Our goal: tune the pressure until the minimum optical phonon frequency of HfNiSi (half-Heusler) comes to 263.9 cm⁻¹, to within 0.9 cm⁻¹. Each run is a PBEsol calculation done in VASP 6.6.1. Keep in mind that runs are possible only at 0, 2, 4 and 8 GPa, and at no other setting.

First we try 4 GPa. The result is 254.8 cm⁻¹.

Too low so far, and one run doesn't tell us the direction. We try 2 GPa next and get 250.3 cm⁻¹.

A straight line through the last two runs reaches the target at about 8.0 GPa. The nearest setting we can use is 8 GPa, and it gives 263.3 cm⁻¹.

This is close enough to 263.9 cm⁻¹, and we can stop after three runs.

For reference, the table collects all of those runs in sequence.

\begin{tabular}{lr}
\hline
pressure (GPa) & min. optical phonon at Γ (cm⁻¹) \\
\hline
4 & 254.8 \\
2 & 250.3 \\
8 & 263.3 \\
\hline
\end{tabular}